In this exercise we ask at which share of O replaced by P the lattice parameter c of RuWO4 (Cmmm) reaches 2.855 Å, within 0.003 Å. We answer the question with PBEsol calculations in VASP. Keep in mind that runs are available only at 0, 6.25, 12.5 and 25 %, so the answer has to be one of these values.

We begin with a run at 0 %, which gives 2.786 Å.

Run one took an extreme setting and fell short. Settings on one side are all that is left. Trying 6.25 % gives 2.842 Å.

The last step went in the right direction but not far enough, so we go on to 25 %, which gives 2.855 Å.

Since the value now falls within the tolerance, no further runs are needed, and the search finishes after three runs.